This entry records a search among 9 crystals of three elements for an effective hole mass of 0.42 mₑ, within 0.04 mₑ. I run PBE in FLEUR for one candidate at a time. The crystal structures were relaxed beforehand with PBEsol, not with the method used here. For reference, here is the band gap of every candidate from earlier calculations.

| candidate | band gap (eV) |
|---|---|
| TaAgO3 (cubic perovskite) | 1.8 |
| Ca4SO3 (Pm-3m) | 2.8 |
| TiSi2C3 (I-4m2) | 0.8 |
| MgZnSe2 (R3m) | 1.7 |
| CuSbS2 (P3m1) | 0.3 |
| SiSn3O8 (Immm) | 1.5 |
| KBeSb (P6_3/mmc) | 0.8 |
| ScNbO4 (P-4m2) | 1.9 |
| MgSn2Br6 (P-31m) | 1.7 |

I rely on a trend seen in earlier results for crystals of three elements: those with a larger band gap mostly have a larger effective hole mass.

I start with TaAgO3, which gives 1.64 mₑ. That is too high, so I take a crystal with a smaller band gap: CuSbS2, with 0.3 eV. It gives 0.44 mₑ. The result is close enough to 0.42 mₑ, which makes this the crystal I was after.